Using G0W0@PBE in VASP 6.6.1, we determined the shear strain between [001] and [100] required for the band gap of AlInAs2 (P-4m2) to equal 1.323 eV within 0.006 eV. The crystal structures used in these calculations had previously been relaxed with PBEsol. Runs are available at 0, +1.5, +3 and +4.5 % and at no other settings.

The first calculation, at 0 %, gave 1.376 eV.

An extreme setting was used for the first run, and its value exceeded the target. The remaining candidates therefore all lay to one side of it. Moving to +3 % gave 1.321 eV.

This meets the target: at +3 %, the value is 1.321 eV, reached after two runs.

By interpolation, the precise value of 1.323 eV corresponds to about +2.89 %.